Using PBEsol in GPAW, we calculate the volume per atom of 9 crystals that contain niobium in sequence until one reaches 16.98 Å³ within 0.20 Å³.

For all candidates, the mean atomic mass is available beforehand:

| candidate | mean atomic mass (u) |
|---|---|
| NbMoSiC (R3m) | 57.2 |
| NbW3Si3Ge (Pmm2) | 100.2 |
| Ta3Nb3Ga2 (Pmm2) | 120.1 |
| TaNbV4 (F-43m) | 79.6 |
| Nb2CrCo3 (P6_3/mmc) | 69.1 |
| ZrNbW (Imma) | 122.7 |
| NbCrN2 (P4/mmm) | 43.2 |
| TaNbP2 (C2) | 84.0 |
| Ta2NbRu4W (P4mm) | 130.4 |

Guided by earlier results for crystals that contain niobium, in which the volume per atom is mostly larger where the mean atomic mass is higher, the search proceeds accordingly.

The first candidate is TaNbV4, with a volume per atom of 14.73 Å³.

To raise the result, the search moves to a higher mean atomic mass with NbW3Si3Ge (100.2 u), which gives 14.98 Å³.

Since the value lies below the target, we choose ZrNbW, a crystal with a higher mean atomic mass (122.7 u). It returns 18.77 Å³.

The last two results, joined by a straight line, point to a mean atomic mass of roughly 112.1 u. Ta3Nb3Ga2, with 120.1 u, is nearest among those left and returns 16.87 Å³.

After four runs, this crystal is identified as the one sought.